Which biaxial strain in the (0001) plane gives Si4SnC5 (P3m1) the wanted minimum direct gap

At which biaxial strain in the (0001) plane does Si4SnC5 (P3m1) have a minimum direct gap of 3.463 eV, within 0.004 eV? The calculations below, done with HSE06@PBE in GPAW 26.7.0, answer this. The geometries come from a prior relaxation with PBEsol. Settings other than -0.75, 0, +0.75 and +1.5 % cannot be run.

At +0.75 %, the first run gives 3.446 eV. That is too low, and one run does not show which way to go, so the second run is at 0 %. It gives 3.416 eV.

From a straight line through the last two points, the target falls at about +1.17 %. At +1.5 %, the nearest setting, the result is 3.464 eV. The result is within the tolerance. The search is finished after three runs.